## Determination of the biaxial strain in the (001) plane that gave La4Y2O9 (C2/m) the wanted density

For La4Y2O9 (C2/m), the biaxial strain in the (001) plane was sought at which the density equalled 6.414 g/cm³ to within 0.010 g/cm³. All runs used r2SCAN in VASP 6.6.1. No runs could be made outside the settings -2.25, -1.5, -0.75 and 0 %.

At −2.25 %, the initial run yielded 6.525 g/cm³. Because stretching a crystal usually lowers its density, and because the value so far was too high, the search continued with −0.75 %. This run gave 6.381 g/cm³. Since the results at −2.25 % and −0.75 % bracketed the target, the next run was at −1.5 %, between them. This gave 6.452 g/cm³. Between the neighbouring settings −1.5 % and −0.75 % the result crossed 6.414 g/cm³, but no available setting came within the tolerance. The best result was 6.381 g/cm³, from −0.75 %. A linear estimate placed the crossing near −1.10 %.